# Solving for biaxial strain in its plane: the band gap of MoSeS (single layer)

Which biaxial strain in its plane yields a band gap of 1.198 eV (within 0.060 eV) for MoSeS (single layer)? We answer with LAK calculations in VASP. A relaxation with r2SCAN provides the crystal structures used here. Only 0, +1.5, +3 and +6 % are available as settings for the runs.

A first run at 0 % returns 1.677 eV. We start at the end of the available settings, and the value comes out too high. The remaining settings all lie on one side, so we take +1.5 % next and find 1.364 eV. A straight line through the last two runs reaches the target at about +2.3 %. The nearest available setting, +3 %, gives 1.064 eV. Between the neighbouring settings +1.5 % and +3 % the result passes the target 1.198 eV, but neither run lands within the tolerance. Of the two, +3 % gives the closer value, 1.064 eV. Interpolating linearly, we place the target at roughly +2.3 %.